For PdPt (R-3m) I wanted the thickness of a film with (11-20) faces at which the mean nearest-neighbour distance reaches 2.6729 Å, within 0.0040 Å. I searched for it with PBE calculations in GPAW. Runs can be done at 5.6, 7, 8.4 and 9.8 Å and at no other setting.

At 9.8 Å, the first run gave 2.7078 Å.

My first run used a setting at one end of the available range, and its value was already too high. That left only the settings on one side, so I ran 7 Å next, which gave 2.6733 Å. Since this lies within the tolerance, no further runs were needed. The search took two runs in total.